Among 10 crystals that contain sulfur, I want one whose band gap is 5.61 eV, within 0.10 eV. I run HSE03 in VASP, one candidate after another. Before computing the values, I relaxed the structures with PBE. Known mean atomic mass for all candidates:

| candidate | structure | mean atomic mass (u) |
|---|---|---|
| Zn3TeS2 | I-4m2 | 64.64 |
| NaLiNb2S6 | R3 | 40.81 |
| ZnSO4 | Pnma | 26.91 |
| Cd6TeSe2S3 | P3m1 | 88.02 |
| Y2SO2 | P-3m1 | 48.37 |
| Au4SeS | Amm2 | 149.82 |
| Mg3TeSeS | P3m1 | 51.92 |
| LaAgSO | I-4m2 | 73.71 |
| LiAgGeS3 | P2_1 | 47.27 |
| Cd2SeS | P3m1 | 83.96 |

For crystals that contain sulfur, I know from earlier results that the band gap is mostly smaller when the mean atomic mass is higher. I pick candidates accordingly.

First candidate: LaAgSO. Result: 1.14 eV. Below target. The next choice is ZnSO4, with a lower mean atomic mass of 26.91 u, giving 5.56 eV. That matches 5.61 eV, so the search ends here.